At which pressure does the lattice parameter c of GaBPN (P3m1) come to 8.33 Å within 0.03 Å? This was determined from a series of vdW-DF-C09 calculations performed with SIESTA 5.4.2. Runs are available at 0, 2, 4 and 6 GPa and at no other settings.

The first run, at 0 GPa, gives 8.88 Å. The value obtained so far is too high. Since pressure usually shortens the lattice parameters, the next run was made at 4 GPa, which gives 8.48 Å.

A straight line through the last two runs reaches the target at about 5.5 GPa. The nearest available setting is 6 GPa, which gives 8.34 Å. As this falls within the tolerance, the search stops, having taken three runs in total.